The aim is to find, among 16 crystals of space group Fmm2 that contain oxygen, one with a band gap of 1.3 eV, to within 0.2 eV. Candidates are calculated one after another with PBEsol, using VASP 6.6.1.

Here are the formation energies of all candidates, taken from earlier calculations.

```
candidate      formation energy (eV/atom)
Al4TeSeO2                          -0.924
Ba2CaTi4PbO12                      -3.034
Y3GeN3O2                           -1.995
Ca2Zr2S3O3                         -2.547
Li4CuAgAu2O4                       -1.081
Sr2Ca2Al6O13                       -3.084
Sr3La3Ga2O10                       -2.747
Si3SnO8                            -2.455
HfSi2SnO8                          -2.553
Ca2V2S3O3                          -2.005
Hf2SiGeO8                          -2.759
TiSi3O8                            -2.910
Hf3SnO8                            -3.148
Ca2Ti2S3O3                         -2.385
La3Lu3Ga2O10                       -2.916
HfSi3O8                            -2.978
```

For crystals of space group Fmm2 that contain oxygen, earlier results suggest that formation energy and band gap move in opposite directions: a higher formation energy usually means a smaller band gap. This is how the candidates are chosen.

Candidate 1 is Ca2V2S3O3. The calculation gives 0.0 eV.

Since the value lies below the target, we take Ca2Zr2S3O3, whose formation energy is lower at -2.547 eV/atom. Its result is 1.3 eV.

Since this lies within the tolerance, the search ends with this crystal.